Using PBE in CP2K, we go through 11 films with (010) faces that contain phosphorus one by one, looking for an electron affinity of 3.68 eV within 0.04 eV. For the structures, we relied on a prior relaxation with PBEsol.

Earlier calculations give the band gap of each candidate, listed below.

```
candidate,crystal structure,film,band gap (eV)
GaIn4As4P(010),Imm2,4.2 Å,0.9
Al2GaAsP2(010),Imm2,17.6 Å,1.0
Al2In3SbP4(010),Cm,8.2 Å,1.3
AlGa2AsP2(010),Imm2,3.9 Å,1.9
Al3Ga2P4N(010),Cm,5.6 Å,0.7
In6AsP5(010),Cm,6.3 Å,0.5
Al5As3P2(010),Cm,5.9 Å,0.3
Sc5Al5In10P4N16(010),–,"8 Å, P at the surface",1.2
AlGa3As2P2(010),Cm,7.9 Å,1.2
Ga2AsP(010),Cm,17.6 Å,1.2
AlIn2SbP2(010),Imm2,10.6 Å,0.4
```

Earlier results for films with (010) faces that contain phosphorus show that those with a larger band gap mostly have a smaller electron affinity, which helps choose where to look next.

The search begins with GaIn4As4P(010). Its electron affinity is 3.97 eV.

The result is too high, so the next band gap should be larger. Sc5Al5In10P4N16(010) has 1.2 eV. It gives 4.40 eV.

The step to Sc5Al5In10P4N16(010) went against expectations and away from the target. The band gap alone does not decide the outcome, and we continue from here. Being too high, this points towards a larger band gap. The candidate AlGa2AsP2(010), with a band gap of 1.9 eV, gives 3.67 eV.

With that, the crystal we were after is found, after three runs.